We looked for a crystal with a volume per atom of 11.8 Å³, within 0.3 Å³, among 10 crystals that contain zirconium. Each candidate was calculated in turn with r2SCAN in VASP. Before the search, the mean atomic mass of every candidate was available. These values are listed in the table that follows.

\begin{tabular}{lr}
\hline
candidate & mean atomic mass (u) \\
\hline
Zr3Hf3O2 (P1) & 105.1 \\
ZrHf2Ti2N5 (R3m) & 61.4 \\
Zr2HfPb3O9 (Cmmm) & 75.1 \\
Zr2HfMoC2N2 (Pm) & 63.6 \\
ZrRuSb (P31m) & 104.7 \\
Zr4Nb2CN5 (P-3m1) & 52.7 \\
Zr3HfO8 (P-42m) & 48.3 \\
ZrGeTe4 (Cmc2\_1) & 112.4 \\
Zr3O (P6\_322) & 72.4 \\
Zr2Fe (I4/mcm) & 79.4 \\
\hline
\end{tabular}

In choosing among the candidates, use was made of earlier results for crystals that contain zirconium: those with a higher mean atomic mass had mostly shown a larger volume per atom.

For Zr2Fe, the first candidate, the volume per atom was 18.6 Å³. Too high a value led to Zr4Nb2CN5, whose mean atomic mass of 52.7 u was lower. The calculation gave 11.7 Å³. This result met the target of 11.8 Å³ within the tolerance, so the crystal sought had been identified after two runs.